For Mg2AlAgSe4 (I-42m), the biaxial strain in the (001) plane is varied until the minimum direct gap comes to 2.858 eV within 0.005 eV. Method: HSE06, program: VASP 6.6.1. The available settings are limited to 0, +0.8, +1.6 and +2.4 %.

The first run is made at +2.4 %. Result: 2.826 eV.

Since the first run, at the outermost setting, came out too low, the search is confined to the settings on one side of it. The next run, at +1.6 %, gave 2.858 eV.

The result lies within the tolerance of the target, so the search was ended after two runs.